The aim is to identify the pressure for which Si2GeSnO8 (Imm2) exhibits a band gap of 2.807 eV within 0.030 eV. The calculations employ PBE as implemented in VASP. The geometries used here were obtained from an earlier relaxation with PBEsol. In the present work, only the settings 0, 5, 10 and 15 GPa were accessible to calculation.

We begin at 0 GPa, which gives 2.592 eV. A result that is too low at the outermost setting leaves only one direction open. The subsequent run therefore used 5 GPa, for which the value was 2.821 eV. The value thus meets the target of 2.807 eV within the stated tolerance, and the search ends here after two runs.